## Screening crystals of three elements for a target longitudinal speed of sound

Among 8 crystals of three elements, the aim is a longitudinal speed of sound of 7.25 km/s within 0.10 km/s. Candidates are calculated one after another with PET-OMAD-S in UPET. Earlier calculations give the following values of mean nearest-neighbour distance for the candidates.

```
candidate        mean nearest-neighbour distance (Å)
BaClF (P4/nmm)                                  2.81
TiAl6W (P4/mmm)                                 2.68
HfTi7S8 (P-6m2)                                 2.45
GeSn2Se4 (C2/m)                                 2.73
TiCu6Mo (Pmm2)                                  2.52
NbVC2 (C2/m)                                    2.11
Ta6SnSb (Pm-3)                                  2.70
K2IBr (P4/mmm)                                  3.40
```

Earlier results for crystals of three elements show that those with a larger mean nearest-neighbour distance mostly have a lower longitudinal speed of sound. This guides the choice of candidates.

The search begins with Ta6SnSb, which gives 4.34 km/s. This is too low, so a crystal with a smaller mean nearest-neighbour distance comes next: NbVC2, whose mean nearest-neighbour distance is 2.11 Å. It gives 8.36 km/s. This is too high, so a crystal with a larger mean nearest-neighbour distance comes next: HfTi7S8, whose mean nearest-neighbour distance is 2.45 Å. It gives 7.22 km/s. The target of 7.25 km/s is met within the tolerance by this crystal, and no further candidates are needed.